Finding the share of P replaced by As that sets the volume per atom of BP (wurtzite)

The goal is a volume per atom of 12.127 Å³ for BP (wurtzite), within 0.100 Å³. We vary the share of P replaced by As and calculate with r2SCAN in the unnamed plane-wave code. Calculations are available only at 0, 25, 50, 75 and 100 %.

The first run, at 50 %, gives 12.642 Å³. The result is too high. To find the direction, we run at 0 % and obtain 11.674 Å³. A straight line through the last two points meets the target near 23 %. We take 25 %, the nearest setting, which gives 12.153 Å³. The target is reached within the tolerance. In total, three runs were made.